To identify the biaxial strain in the (001) plane giving a density of 5.69 g/cm³ (tolerance 0.01 g/cm³) for ZnCdTe2 (Pmn2_1), we performed PBE+D3 calculations in SIESTA at several settings. Runs are available at -1, 0, +1 and +2 % and at no other settings.

Starting at 0 %, we obtain 5.76 g/cm³. The value obtained so far is too high. Since stretching a crystal usually lowers its density, the next run was made at +2 %, which gives 5.63 g/cm³. From the last two runs, a linear estimate puts the target at approximately +1.1 %. At +1 %, the closest available setting, the value is 5.69 g/cm³. As this falls within the tolerance, the search stops, having taken three runs in total.